This search looks for the pressure that brings the density of Ba2HfTiO6 (P4/mmm) to 7.372 g/cm³ (tolerance 0.020 g/cm³). Calculations use PET-OMAD-S in UPET. The available settings are limited to 0, 3, 6 and 12 GPa, and the answer must be sought among these.

Run 1 at 6 GPa gives 7.639 g/cm³.

0 GPa is the next setting to try, since the current value is too high and pressure raises the density. It comes out at 7.386 g/cm³.

Close enough to 7.372 g/cm³, so we're done.